Which of 11 crystals that contain magnesium has a bulk modulus of 74 GPa, within 4 GPa? We calculate the bulk modulus for one candidate at a time. Each run uses MACE-MPA-0 in MACE. The formation energy of each candidate was calculated earlier. The next table gives these values.

<table>
<tr><th>candidate</th><th>formation energy (eV/atom)</th></tr>
<tr><td>Mg3Zn2CdO6 (P1)</td><td>-2.088</td></tr>
<tr><td>MgSc2Al2CdO8 (Pm)</td><td>-2.983</td></tr>
<tr><td>Mg3Pd3P4 (P-43m)</td><td>-0.395</td></tr>
<tr><td>La2MgHfO6 (R3)</td><td>-3.507</td></tr>
<tr><td>La4MgP4O (P-43m)</td><td>-1.569</td></tr>
<tr><td>MgS (rock salt)</td><td>-1.431</td></tr>
<tr><td>Mg8TeSe3S4 (P3m1)</td><td>-1.270</td></tr>
<tr><td>MgTiB2O6 (R-3)</td><td>-2.841</td></tr>
<tr><td>MgZrS3 (Cm)</td><td>-1.388</td></tr>
<tr><td>Mg5ZnTeSe3S2 (Pm)</td><td>-1.120</td></tr>
<tr><td>Mg4Ta2O9 (P3c1)</td><td>-2.969</td></tr>
</table>

Earlier results for crystals that contain magnesium show a trend. Those with a higher formation energy mostly have a lower bulk modulus. We use this to choose the next candidate.

We begin with MgZrS3, which gives 19 GPa.

We are below the target. Next is Mg4Ta2O9, with a lower formation energy of -2.969 eV/atom. Its result is 153 GPa.

A linear estimate from the last two results points to a formation energy near -2.037 eV/atom. The closest remaining candidate is Mg3Zn2CdO6 (-2.088 eV/atom). The result is 108 GPa.

A straight line through the last two results puts the target at a formation energy of about -1.422 eV/atom. Of the remaining candidates, MgS comes nearest, with -1.431 eV/atom. It gives 75 GPa.

The tolerance is met. We have found the crystal we were looking for.